Question: at which biaxial strain in the (0001) plane does the longitudinal speed of sound of Si3Ge (P3m1) reach 7.34 km/s, within 0.01 km/s? Answered by calculations with PBEsol in Quantum ESPRESSO. Runs can be set up at -3, -2, -1 and 0 %. Intermediate settings are not possible.

The first calculation, at 0 %, yields 7.25 km/s.

The starting setting was the end of the available range, and its value was too low. The search can move in one direction only. Next: -1 %, giving 7.34 km/s.

The target was 7.34 km/s, and this result is within tolerance. Done.